Finding the biaxial strain in the (001) plane that gives ZrTiPb2O6 (P4mm) a target mean nearest-neighbour distance

This search looks for the biaxial strain in the (001) plane at which ZrTiPb2O6 (P4mm) reaches a mean nearest-neighbour distance of 2.0268 Å, within 0.0010 Å. I ran the calculations with PBE in the unnamed plane-wave code. The available settings are limited to -3, -2, -1 and 0 %, and I have no runs at any other value.

Starting point: 0 %, result 2.0419 Å.

The value so far is too high. Since stretching a crystal usually moves its atoms apart, I moved to −2 %, which gave 2.0269 Å.

The result lies within the tolerance of the target, so no further runs are needed.